# Which of the films that contain yttrium has the desired surface energy?

Calculations with MACE-MPA-0 in MACE are used to identify which of 9 films that contain yttrium reaches a surface energy of 0.959 J/m², within 0.040 J/m². The candidates are treated one at a time.

Earlier calculations provide the mean nearest-neighbour distance of each candidate, as listed below.

| candidate | crystal structure | film | mean nearest-neighbour distance (Å) |
|---|---|---|---|
| YBi(001) | rock salt | 15.8 Å | 3.1244 |
| Y2O3(0001) | P-3m1 | 17.7 Å | 2.2918 |
| YAlO3(11-20) | R-3c | 10.5 Å | 1.9506 |
| YRu2P2(100) | I4/mmm | 6.0 Å | 2.4434 |
| YSc2In2N5(100) | C2/m | 9.5 Å | 2.2067 |
| La2LuYO6(010) | Cm | 3.8 Å | 2.1839 |
| YZnPO(11-20) | R-3m | 3.8 Å | 2.2619 |
| YScAlN3(11-20) | P3m1 | 6.3 Å | 1.9954 |
| YTe(11-20) | NiAs type | 4.2 Å | 2.9836 |

Among films that contain yttrium, previous calculations indicate that a larger mean nearest-neighbour distance usually goes with a lower surface energy. This trend informs which candidate to examine next. The first candidate is YZnPO(11-20), whose surface energy comes out as 0.869 J/m². The last result lies below the target, which points to a crystal with a smaller mean nearest-neighbour distance. La2LuYO6(010), at 2.1839 Å, produces 0.890 J/m². Since the value is too low, the next candidate should have a smaller mean nearest-neighbour distance. YScAlN3(11-20), with 1.9954 Å, gives 1.556 J/m². The search ends without a candidate to propose. Its guiding rule and the values computed so far narrow the mean nearest-neighbour distance of the desired crystal to the range from 1.9954 Å to 2.1839 Å, and no candidate left untried falls inside it. Of the crystals examined, La2LuYO6(010) came closest, at 0.890 J/m².